A target defect formation energy among sulfur vacancies in crystals that contain sulfur

We look for a crystal among 11 sulfur vacancies in crystals that contain sulfur whose defect formation energy is 2.630 eV, to within 0.070 eV. Candidates are calculated one by one with PBE+D3(BJ) in GPAW 26.7.0.

Earlier calculations provide the outward shift of the neighbours for all candidates. They are collected here.

```
candidate  crystal structure                                                                              defect  mean outward shift of neighbours (Å)
W2SeS3                  P3m1                                           S vacancy (site 1 of 3), cell of 23 atoms                                −0.043
WMo3Se2S6                 Cm                                           S vacancy (site 3 of 6), cell of 23 atoms                                −0.026
TiMoS4                 P-6m2                                          S vacancy (next to 3 Ti), cell of 23 atoms                                 0.218
ZrTiSe2S2               P3m1  S vacancy (next to 3 Ti), −3% biaxial strain in the (0001) plane, cell of 23 atoms                                 0.186
W2TeS3                  P3m1                                           S vacancy (site 2 of 3), cell of 23 atoms                                −0.071
Ga3InS4                 P3m1                                           S vacancy (site 3 of 4), cell of 31 atoms                                −0.178
MoSeS                  P-6m2                                                         S vacancy, cell of 23 atoms                                −0.020
HfS2                  P6_3mc                                           S vacancy (site 1 of 2), cell of 23 atoms                                 0.061
W4SeS7                  P3m1                                           S vacancy (site 5 of 7), cell of 47 atoms                                −0.046
TiSnS4                 P-3m1                                          S vacancy (next to 3 Ti), cell of 23 atoms                                 0.271
Mo2SeS3                 P3m1                                           S vacancy (site 1 of 3), cell of 23 atoms                                −0.024
```

Earlier results for sulfur vacancies in crystals that contain sulfur show that those with a larger outward shift of the neighbours mostly have a lower defect formation energy. This guides the choice of the next candidate.

First we calculate the S vacancy in Mo2SeS3, which gives 3.445 eV.

Since the result exceeds the target, the next choice is the S vacancy in ZrTiSe2S2, whose outward shift of the neighbours of 0.186 Å is larger. It yields 3.257 eV.

The result lies above the target, so the search moves to a larger outward shift of the neighbours. The S vacancy in TiSnS4, at 0.271 Å, gives 2.615 eV.

That matches the target of 2.630 eV, so this crystal is the one sought.